The elastic constant C33 is to be calculated with PET-OMat-S in UPET 0.3.1, one crystal at a time, until one of 15 crystals of space group P3m1 is found with a value of 289 GPa, within 10 GPa. The mean nearest-neighbour distance of each candidate is known from earlier calculations and is listed in the table below.

| candidate | mean nearest-neighbour distance (Å) |
|---|---|
| YAl4BN6 | 1.850 |
| CaMg2AsP | 2.706 |
| Ni5Ru3Si2Ge2 | 2.421 |
| MgSiN2 | 1.795 |
| AlCuIr | 2.552 |
| ZnCdSeS | 2.444 |
| MnCo6Ni5 | 2.459 |
| Mg5In3 | 3.151 |
| Fe3CoNi2 | 2.426 |
| Ga3AsPN | 2.198 |
| AlIn2N3 | 2.035 |
| TiWC2 | 2.060 |
| In4SbP3 | 2.614 |
| Zn5CdSe2S4 | 2.389 |
| InAgSe2 | 2.620 |

Earlier results for crystals of space group P3m1 show that those with a larger mean nearest-neighbour distance mostly have a lower elastic constant C33. This guides the choice of the next candidate.

In4SbP3 is calculated first, and its elastic constant C33 is 99 GPa. Because the last result falls short of the target, TiWC2 is taken next for its smaller mean nearest-neighbour distance of 2.060 Å. Its result is 171 GPa. Since the value is too low, the next crystal should have a smaller mean nearest-neighbour distance. The choice is MgSiN2, at 1.795 Å, and it yields 316 GPa. The straight line through the two latest results reaches the target at a mean nearest-neighbour distance near 1.844 Å, so YAl4BN6, at 1.850 Å the nearest remaining choice, is calculated next. It gives 367 GPa. The result for YAl4BN6 moved away from the target, against the rule of thumb, so the mean nearest-neighbour distance is not all that counts. The search continues. Since the value is too high, the next crystal should have a larger mean nearest-neighbour distance. The choice is AlIn2N3, at 2.035 Å, and it yields 291 GPa. With this the search is complete. This crystal meets the target of 289 GPa within the tolerance.